**Zr3C2 (P6_3/mmc): the pressure that gives a chosen lattice parameter c**

Search over pressure for Zr3C2 (P6_3/mmc). Target lattice parameter c: 16.48 Å within 0.02 Å. Each run is a PET-OMat-S calculation in UPET. Calculations can be done for 0, 2, 4 and 8 GPa and for no other settings.

The first run is at 8 GPa. It gives 16.24 Å.

Pressure usually shortens the lattice parameters. The value so far is too low. So 4 GPa is tried next. It gives 16.39 Å.

A straight line through the last two runs reaches the target at about 1.6 GPa. The nearest available setting is 2 GPa. It gives 16.48 Å.

This is within the tolerance. The search ends here.